Find the biaxial strain in the (0001) plane for which the strain normal to the plane of AlIn3O6 (R3) is 0.618 %, to within 0.100 %. The strain normal to the plane comes from SevenNet-l3i5 calculations in SevenNet. The available settings are -1.6, -0.8, +0.8 and +1.6 %. There are no runs at any other setting.

Starting point: +0.8 %, which gives -0.728 %.

We know that a crystal that is stretched in a plane usually gets thinner across it. With the current value too low, that points to -0.8 %, and the run there gives 0.674 %. So -0.8 % is the answer, with 0.674 %. We needed two runs.